I wanted to find out which of 13 crystals that contain oxygen had a band gap of 3.58 eV, within 0.20 eV. The candidates were calculated one at a time with r2SCAN+rVV10 in the unnamed plane-wave code.

Before the search began, the mean atomic mass of each candidate was known. It is given below.

```
candidate	structure	mean atomic mass (u)
Al2O3	R-3	20
TeO2	P2_12_12_1	53
PbO	P4/nmm	112
CaO	zinc blende	28
AgNO3	R3m	34
LaTiO2N	P2_1	47
BaTiO3	R3m	47
Li2ZrO3	C2/c	26
LaTiO2N	P1	47
Hf2N2O	P2_1/m	80
LaNbO4	I4_1/a	49
AgO	P2_1/c	62
ZrO2	Pca2_1	41
```

Since earlier results for crystals that contain oxygen mostly paired a higher mean atomic mass with a smaller band gap, this was used to decide which candidate to try. The first candidate was AgO, with a calculated band gap of 0.11 eV. The value was too low. The next candidate therefore had a lower mean atomic mass: Li2ZrO3, with 26 u, which gave 4.44 eV. A straight line through the last two results put the target at a mean atomic mass of about 33 u. Of the remaining candidates, AgNO3 came closest, with 34 u, and it gave 1.97 eV. From a straight line through the last two results, the target corresponded to a mean atomic mass of about 29 u. Among the candidates left, CaO was nearest at 28 u. Its result was 3.70 eV. This was the crystal that was being looked for, so the search ended.